The search seeks, among 8 crystals of three elements, one with a transverse speed of sound of 2.5 km/s to within 0.1 km/s, calculating each candidate in turn with vdW-DF in SIESTA 5.4.2. Each candidate's mean atomic mass, known in advance, is given below.

| candidate | structure | mean atomic mass (u) |
|---|---|---|
| ZnSiN2 | R3m | 30.37 |
| TaCdO3 | cubic perovskite | 68.27 |
| HfNbC2 | P4/mmm | 73.85 |
| TaHgO3 | cubic perovskite | 85.91 |
| LiLaAg | P-6m2 | 84.57 |
| KTaO3 | cubic perovskite | 53.61 |
| HfTaC2 | P-4m2 | 95.87 |
| LaZnAg | P-6m2 | 104.05 |

For crystals of three elements, earlier results indicate that the transverse speed of sound mostly falls as the mean atomic mass rises: a higher mean atomic mass usually means a lower transverse speed of sound. This informs the selection.

The first calculation, of TaCdO3, yields 2.7 km/s. The value is too high. HfNbC2 is calculated next, because its mean atomic mass of 73.85 u is higher. The result is 4.4 km/s. The result for HfNbC2 moved away from the target, against the rule of thumb, so mean atomic mass is not the only factor. To lower the result, LaZnAg, with a higher mean atomic mass of 104.05 u, is calculated next: 1.7 km/s. From the last two results, a linear estimate gives a mean atomic mass of about 95.10 u. The closest candidate left is HfTaC2 (95.87 u), which gives 2.6 km/s. It is thus the crystal sought, found after four runs.